Search among crystals of three elements for a set maximum zone-centre phonon frequency without LO shift

The aim is to find which of 14 crystals of three elements has a maximum zone-centre phonon frequency without LO shift of 604 cm⁻¹, to within 20 cm⁻¹. The maximum zone-centre phonon frequency without LO shift is calculated for one candidate at a time with PBEsol in the unnamed plane-wave code. The candidates and their mean nearest-neighbour distance, taken from earlier calculations, are shown below.

| candidate | structure | mean nearest-neighbour distance (Å) |
|---|---|---|
| TiCu4Ag | F-43m | 2.5322 |
| TaMoN | P4/nmm | 2.1667 |
| InCuSn | half-Heusler | 2.7362 |
| CuAgSn | R3m | 2.6648 |
| TaWGe4 | P4/mmm | 2.7106 |
| HfSi3O8 | C2/m | 1.8085 |
| Al6AsN5 | P31m | 1.9392 |
| V2W3N5 | P-6m2 | 2.1152 |
| MgCdTe2 | P-4m2 | 2.7923 |
| Al3Sb2As | P3m1 | 2.5679 |
| SrAgO2 | P4/mmm | 2.2304 |
| BaPb3O4 | I4mm | 2.3396 |
| LaRu2Ge2 | I4/mmm | 2.6032 |
| SrMgGe | P-6m2 | 2.9184 |

Among crystals of three elements, a larger mean nearest-neighbour distance has mostly gone with a lower maximum zone-centre phonon frequency without LO shift in earlier results. The search uses this to pick the next candidate.

The first candidate is CuAgSn, with a maximum zone-centre phonon frequency without LO shift of 191 cm⁻¹.

This is too low, so a crystal with a smaller mean nearest-neighbour distance is tried next: Al6AsN5, whose mean nearest-neighbour distance is 1.9392 Å. It gives 712 cm⁻¹.

Drawing a straight line through the two latest results gives a mean nearest-neighbour distance of about 2.0896 Å. V2W3N5, with 2.1152 Å, is the nearest of those remaining and gives 617 cm⁻¹.

This is the crystal being sought, so the search ends here.